**In6SbAs3P2 (P3m1): finding the right biaxial strain in the (0001) plane for a target volume per atom**

This search looks for the biaxial strain in the (0001) plane that brings the volume per atom of In6SbAs3P2 (P3m1) to 23.77 Å³ (tolerance 0.03 Å³). Calculations use r2SCAN in VASP. The available settings are limited to 0, +1, +2 and +3 %, and the answer must be sought among these.

First run at +2 %: 23.56 Å³. +3 % is the next setting to try, since the current value is too low and stretching a crystal usually gives it more volume. It comes out at 23.77 Å³. Close enough to 23.77 Å³, so we're done.